Among 13 crystals that contain sulfur, the search looks for one whose longitudinal speed of sound comes to 3.40 km/s, give or take 0.10 km/s, calculating candidates one by one with PBEsol+D3 in SIESTA. The table below gathers the volume per atom of each candidate, taken from earlier calculations.

| candidate | structure | volume per atom (Å³) |
|---|---|---|
| Cd4Te3S | Pmm2 | 30.82 |
| Mg4TeS3 | P3m1 | 24.79 |
| Zn4S3O | P-43m | 17.02 |
| Li2S | Pnma | 13.66 |
| Zn4TeS3 | P3m1 | 20.61 |
| MgCd3Se2S2 | P3m1 | 25.08 |
| CdZnS2 | R3m | 21.59 |
| SrCaS2 | P4/mmm | 24.24 |
| Zn4SO3 | P-43m | 13.26 |
| Li2CdSnS4 | I-42m | 21.68 |
| Mg3Te2S | I-4m2 | 28.76 |
| In2HgS4 | I-4 | 24.21 |
| Ca6Si2SO | C2/m | 23.24 |

Earlier results for crystals that contain sulfur offer a useful guide: among them, a larger volume per atom mostly goes with a lower longitudinal speed of sound. That pattern shapes the choice of which candidate to try. The search starts with MgCd3Se2S2, which gives 4.11 km/s. Since the value is above the target, the search moves to a crystal with a larger volume per atom, namely Mg3Te2S (28.76 Å³), which gives 4.31 km/s. Contrary to the rule of thumb, Mg3Te2S lands further from the target, a reminder that the volume per atom does not tell the whole story. The search continues from here. Being too high, the result points towards a larger volume per atom, so Cd4Te3S is tried next. Its volume per atom is 30.82 Å³, and it yields 3.37 km/s. That is within the tolerance, so this crystal is the one the search was looking for, found after three runs.